We have 8 crystals that contain cadmium and want one with a mean nearest-neighbour distance of 2.030 Å, within 0.030 Å. The mean nearest-neighbour distance is calculated for one candidate at a time, with PBEsol+U using the unnamed code. Each candidate's mean atomic mass is known in advance. The values are as follows.

| candidate | structure | mean atomic mass (u) |
|---|---|---|
| Mg3Zn2CdSe6 | P31m | 65.83 |
| Mg3Zn2CdO6 | P31m | 34.34 |
| ZnCdO2 | P3m1 | 52.45 |
| ZnCdSe2 | R3m | 83.93 |
| ZnCdTe2 | R3m | 108.25 |
| CdZnS2 | R3m | 60.48 |
| Mg3Zn2CdTe6 | P31m | 90.14 |
| AlInCdO4 | R3m | 45.46 |

In earlier results for crystals that contain cadmium, the mean atomic mass and the mean nearest-neighbour distance have mostly risen together, so that a higher mean atomic mass usually means a larger mean nearest-neighbour distance. We follow this pattern when choosing the next candidate. The search starts with CdZnS2, which gives 2.375 Å. This is too high, so a crystal with a lower mean atomic mass comes next: Mg3Zn2CdO6, with 34.34 u. It gives 1.992 Å. A straight line through the last two results puts the target at a mean atomic mass of about 36.93 u. Of the remaining candidates, AlInCdO4 comes nearest, with 45.46 u, and gives 1.995 Å. Below the target: a higher mean atomic mass is needed, and ZnCdO2, at 52.45 u, gives 2.017 Å. This crystal therefore meets the target, and the search stops after four runs.